Target for this search: an elastic constant C11 of 109 GPa, within 2 GPa, among 10 crystals of space group I-4m2. Candidates are calculated in turn with PBE in GPAW 26.7.0. Listed here is volume per atom for the candidates, as found in earlier calculations.

```
candidate	volume per atom (Å³)
AlIn2Sb3	33.91
BaCuRuAs2	21.74
Al3Sb2P	26.71
Zn2HgSe2S	24.52
AlIn2As2P	26.28
AlIn2N3	14.01
Al2TlP3	23.05
AlIn2P3	24.33
Al3SbAs2	25.63
AlIn2As3	27.28
```

Guiding the choice is a rule from earlier results for crystals of space group I-4m2: as volume per atom rises, elastic constant C11 mostly falls.

For the first candidate, BaCuRuAs2, the elastic constant C11 comes out at 119 GPa. Since the result is above the target, Al2TlP3 is chosen next for its larger volume per atom of 23.05 Å³. Its result is 131 GPa. Contrary to the rule of thumb, the value for Al2TlP3 lies further off, so volume per atom does not settle everything. The search goes on from here. Since the result is too high, Al3SbAs2 is chosen next for its larger volume per atom of 25.63 Å³, and it gives 114 GPa. Next, AlIn2As2P is chosen, since its volume per atom of 26.28 Å³ lies nearest to the 26.39 Å³ given by a straight line through the last two results. It gives 109 GPa. Being within the tolerance, this crystal concludes the search.